Among 10 crystals of space group P4/mmm that contain oxygen we look for a crystal whose minimum direct gap is 1.754 eV to within 0.040 eV. Each candidate is calculated separately with revPBE, using SIESTA 5.4.2.

Values of volume per atom, known from earlier calculations, are as follows for each candidate.

| candidate | volume per atom (Å³) |
|---|---|
| ScAlBi2O6 | 12.473 |
| ZrHfPb2O6 | 14.789 |
| BaSrO2 | 20.409 |
| Ti2SnPb3O9 | 13.338 |
| Ba2ZrSnO6 | 15.305 |
| SrTi2PbO6 | 12.610 |
| Zr2SnPbO6 | 14.809 |
| Ba2ZrTiO6 | 14.298 |
| BaCaTi2O6 | 12.603 |
| Ti2SiPb3O9 | 12.101 |

The choice is guided by a trend seen in earlier results for crystals of space group P4/mmm that contain oxygen: where the volume per atom is larger, the minimum direct gap is mostly larger.

The search begins with Ti2SiPb3O9, and the result is 1.244 eV. This is too low, so a crystal with a larger volume per atom is taken next: Zr2SnPbO6, with 14.809 Å³. It gives 2.104 eV. Linear estimate from the last two results: the target should lie at a volume per atom near 13.707 Å³. The closest remaining candidate is Ti2SnPb3O9, with 13.338 Å³. Its result is 1.807 eV. Joining the last two results by a straight line gives a volume per atom of about 13.075 Å³ for the target. Among those left, SrTi2PbO6 is closest, at 12.610 Å³, and it gives 1.681 eV. The search ends here without a result. According to the results so far and the rule that guided the search, the volume per atom of the wanted crystal should lie in the interval from 12.610 Å³ to 13.338 Å³. No untried candidate has a volume per atom in that interval. The closest value, 1.807 eV, belongs to Ti2SnPb3O9.